Tuning the strain normal to the plane of WO3 (ReO3 type) by biaxial strain in the (001) plane

The aim is to find the biaxial strain in the (001) plane that brings the strain normal to the plane of WO3 (ReO3 type) to 0.101 %, within 0.020 %. Each run is a PBE calculation in GPAW. For reference, the available settings are -1.5, -0.75, +0.75 and +1.5 %, and no others.

Starting at -1.5 %, the calculation gives 0.218 %. The value so far is too high. Since a crystal that is stretched in a plane usually gets thinner across it, the next run moves to +0.75 %, which gives -0.104 %. From the last two runs, a linear estimate gives roughly -0.68 %. The next run is at -0.75 %, the nearest available setting, with a result of 0.109 %. That is close enough to the target of 0.101 %, and the search stops here.